Calculations with PBE in VASP 6.6.1, done one candidate at a time, were used to find which of 12 films with (110) faces has an ionisation energy of 3.94 eV, within 0.09 eV. Known band gaps from earlier calculations, per candidate:

\begin{tabular}{lrrr}
\hline
candidate & crystal structure & film & band gap (eV) \\
\hline
Pb2SeS(110) & P4/mmm & 6.0 Å & 1.44 \\
KCl(110) & CsCl type & 10.9 Å & 4.20 \\
Li2O(110) & antifluorite & 8.2 Å & 3.35 \\
BaSe(110) & rock salt & 18.9 Å & 1.67 \\
Ba3ZnP2S(110) & P4/mmm & 16.5 Å & 0.38 \\
NaCl(110) & rock salt & 6.0 Å & 4.00 \\
InP(110) & zinc blende & 6.3 Å & 0.73 \\
HgSe(110) & zinc blende & 11.1 Å & 0.31 \\
Ba2S3(110) & I4\_1md & 6.5 Å & 1.70 \\
Y2Si2SO6(110) & – & 11 Å, S at the surface & 4.21 \\
InN(110) & zinc blende & 3.6 Å & 1.14 \\
SiSe2(110) & I-42d & 10.0 Å & 1.95 \\
\hline
\end{tabular}

The choice is guided by earlier results for films with (110) faces, where a larger band gap mostly came with a higher ionisation energy.

First candidate: KCl(110), with an ionisation energy of 5.57 eV.

Above target, so the next candidate has a smaller band gap: Ba2S3(110) at 1.70 eV. It gives 3.98 eV.

That is close enough to 3.94 eV to be within the tolerance, so this crystal is the one sought.